The question addressed is at which strain along [100] under uniaxial stress the minimum direct gap of SbO2 (C2/c) comes to 2.788 eV, within 0.008 eV. It is answered with SCAN calculations in VASP 6.6.1. The crystal structures had been relaxed beforehand with PBEsol. No settings other than -3, -1.5, 0, +1.5 and +3 % can be used for runs.

A first run is made at 0 % and gives 2.732 eV.

A second run at -3 % is needed, because the first value is too low and one run gives no direction. It yields 2.785 eV.

The result is close enough to 2.788 eV, so the search is ended. In total, two runs were made.